Goal: an electron affinity of 4.987 eV, within 0.040 eV, among 9 sheets that contain tellurium. The electron affinity comes from rVV10 calculations in VASP 6.6.1, one candidate at a time. For each candidate, the table below lists the band gap from earlier calculations.

<table>
<tr><th>candidate</th><th>form</th><th>band gap (eV)</th></tr>
<tr><td>MoTe2</td><td>single layer</td><td>1.032</td></tr>
<tr><td>CrSiTe3</td><td>3 layers</td><td>0.532</td></tr>
<tr><td>Cr2SiGeTe6</td><td>2 layers</td><td>0.423</td></tr>
<tr><td>SiBiTe3</td><td>3 layers</td><td>0.739</td></tr>
<tr><td>WTe2</td><td>2 layers</td><td>0.948</td></tr>
<tr><td>InGeTe3</td><td>2 layers</td><td>0.455</td></tr>
<tr><td>Sc4Te5Se</td><td>2 layers</td><td>0.403</td></tr>
<tr><td>GeBiTe3</td><td>single layer</td><td>0.880</td></tr>
<tr><td>YSiTe3</td><td>3 layers</td><td>0.768</td></tr>
</table>

Earlier results for sheets that contain tellurium show that those with a larger band gap mostly have a smaller electron affinity. This guides the choice of the next candidate.

The first candidate is MoTe2, and its electron affinity comes out as 3.985 eV.

The result is below the target. I turn to a crystal with a smaller band gap, InGeTe3 (0.455 eV), which gives 4.918 eV.

The last two results, on a straight line, call for a band gap near 0.412 eV. Sc4Te5Se comes closest with 0.403 eV and gives 4.963 eV.

The search is complete after three runs, since this crystal is the one that was looked for.